# Crystals that contain tin screened by transverse speed of sound

The search covers 14 crystals that contain tin. Goal: a transverse speed of sound of 3.6 km/s, within 0.1 km/s. Each candidate is run separately with MACE-MPA-0 in MACE. Already at hand is the mean atomic mass of every candidate:

```
candidate	structure	mean atomic mass (u)
RbLaSn2O6	P4/mmm	56
LiAg2Sn	Pm-3m	85
Na6CdSn2	C2/m	54
GeSn3O8	P2/m	46
Si5SnC2	Cm	35
Cu3Sn	P6_3/mmc	77
GeSn3O8	Cmmm	46
SrSnPb	P6_3/mmc	138
NiAg2Sn	Pm	98
NiAuSn	I4/mmm	125
Y4Hf2TiSnO14	C2/m	50
SnPbTeS	Pm	121
Ni6SiGeSn	P-6	64
Ge5Sn3	P-43m	90
```

Among crystals that contain tin, those with a higher mean atomic mass mostly have a lower transverse speed of sound, according to earlier results. The choice follows that.

To begin, NiAuSn was calculated. It gives 1.3 km/s. The last result is below the target, so the search moves to a lower mean atomic mass. RbLaSn2O6, with 56 u, gives 3.6 km/s. That matches 3.6 km/s within the tolerance, so this is the crystal.